Identifying a crystal with a specified ionisation energy among sheets that contain selenium

We sought the crystal among 8 sheets that contain selenium whose ionisation energy is 6.01 eV, within 0.02 eV. The ionisation energy was calculated for one candidate at a time with rSCAN in GPAW. All structures were first relaxed with PBE, a method other than the one used here.

The band gap of each candidate is known from earlier calculations and is listed below.

```
candidate   band gap (eV)
Sb2Se3                1.0
Ga6Te2Se3S            2.0
Bi2Se3                1.4
Ga3TeSe2              2.0
Ga6Te2SeS3            2.1
HfTeSe                0.2
Ga3TeSeS              2.1
As2Se3                0.9
```

Among sheets that contain selenium, a larger band gap mostly goes with a higher ionisation energy, according to earlier results. We use this to guide the search.

For the first candidate, As2Se3, the ionisation energy came out as 5.43 eV. To raise the result, the next candidate needed a larger band gap. Ga6Te2Se3S, with 2.0 eV, gave 5.95 eV. The value was too low. The next candidate, Ga6Te2SeS3, has a larger band gap of 2.1 eV, and it gave 6.02 eV. It is therefore the crystal that was looked for. The search required three runs.